# CaMn2As2 (P-3m1): biaxial strain in the (0001) plane required for a target maximum atomic spin moment

For CaMn2As2 (P-3m1), the biaxial strain in the (0001) plane giving a maximum atomic spin moment of 3.616 μB within 0.010 μB is located with PBEsol calculations in SIESTA 5.4.2. Prior to these calculations, the structures were relaxed with PBE. The accessible settings are limited to -2, -1, 0, +1 and +2 %.

At -2 %, the first run yields 3.548 μB. The first run, at the limit of the available settings, gave too low a value. Only the settings on one side are left, and 0 % is tried next: 3.676 μB. A linear estimate from the last two runs puts the target at about -0.9 %. The nearest setting available is -1 %, which gives 3.614 μB. The target of 3.616 μB is thus met within tolerance, after three runs.